Among crystals of space group Cmcm, a crystal with the wanted linear thermal expansion coefficient at 300 K

Among 13 crystals of space group Cmcm, we look for one whose linear thermal expansion coefficient at 300 K comes to 24.91 ×10⁻⁶/K, with a tolerance of 0.40 ×10⁻⁶/K. We compute the linear thermal expansion coefficient at 300 K candidate by candidate, using PBEsol in VASP. Earlier calculations supply the formation energy for all candidates, and I list them here.

| candidate | formation energy (eV/atom) |
|---|---|
| YGe | −0.97 |
| HfPt | −1.14 |
| NbB | −0.85 |
| ScVO4 | −2.96 |
| CdSO4 | −1.45 |
| TiSi | −0.85 |
| TiSi2 | −0.67 |
| SrCaZnN2 | −0.71 |
| ScSi | −0.91 |
| SrPd | −0.54 |
| Mg2Cd | −0.09 |
| CrB | −0.58 |
| VAlO4 | −2.69 |

The choice follows a trend from earlier results. In crystals of space group Cmcm, the linear thermal expansion coefficient at 300 K is mostly larger when the formation energy is higher. For the first candidate, TiSi2, we obtain 8.82 ×10⁻⁶/K. Since the last value is too low, the next candidate is Mg2Cd, with a higher formation energy of −0.09 eV/atom. We obtain 25.05 ×10⁻⁶/K. The result falls within the tolerance, so this is the crystal the search is after.